## Screening crystals that contain tantalum by mean nearest-neighbour distance

Which of 13 crystals that contain tantalum has a mean nearest-neighbour distance of 2.5999 Å, to within 0.0300 Å? The mean nearest-neighbour distance is calculated for one candidate at a time, with PBE in SIESTA.

The following table gives the known mean atomic mass for each candidate.

| candidate | mean atomic mass (u) |
|---|---|
| TiTaV2O8 (P2/m) | 38.2 |
| TaWSi4 (Cmme) | 79.5 |
| TaMoN (P4/nmm) | 97.0 |
| TiTa2W (C2/c) | 148.4 |
| TiTaO4 (I-4m2) | 48.8 |
| TaFeNiPt (P4mm) | 122.6 |
| TaW4Mo3 (Pm) | 150.5 |
| TaVSe5 (Cmmm) | 89.5 |
| TaVRe (Imma) | 139.4 |
| TaNbCN (Pmm2) | 75.0 |
| Ta2Nb (P-3m1) | 151.6 |
| Hf4TaNb3Re4 (P2/m) | 159.9 |
| TaN (P-62m) | 97.5 |

Earlier results for crystals that contain tantalum show that those with a higher mean atomic mass mostly have a larger mean nearest-neighbour distance, and we use this to guide the choice.

First, TaNbCN is calculated, giving a mean nearest-neighbour distance of 2.2385 Å. Since the value is too low, we try TaFeNiPt, whose mean atomic mass is higher at 122.6 u. The result is 2.6101 Å. The target of 2.5999 Å is met within the tolerance, so this is the crystal we wanted.